Which share of O replaced by S gives YAuO2 (R-3m) a lattice parameter c of 19.95 Å? A result within 0.20 Å counts as a hit. Runs are made with PBEsol in SIESTA. The calculations can be done only at 0, 25, 50 and 100 %.

The first setting tried is 0 %. It yields 18.12 Å. The first run sits at one end of the available settings. Its value is too low. Settings on one side remain to be tried. Next comes 50 %, with a result of 20.04 Å. The result agrees with 19.95 Å within the tolerance. The search ends after two runs. An interpolation between the runs puts exactly 19.95 Å at about 47.7 %.